### Finding the biaxial strain in the (100) plane at which BaTiO3 (Amm2) reaches a target band gap

At what biaxial strain in the (100) plane does BaTiO3 (Amm2) reach a band gap of 3.529 eV, within 0.030 eV? Calculations with HSE06 in VASP 6.6.1 can answer that, as follows. All structures used here come from an earlier relaxation with PBE. Runs can be set up at -2.4, -1.2, 0, +1.2 and +2.4 %, but not at any setting other than these.

A first run at 0 % comes out at 3.843 eV. That is too high, and from one run alone it is not clear which way to go, so a second run is made at +1.2 %. It gives 3.989 eV. The linear estimate from the last two runs is about -2.6 %. The nearest setting I can use is -2.4 %, and it gives 3.546 eV. That counts as a match for the target, and the search is finished after three runs.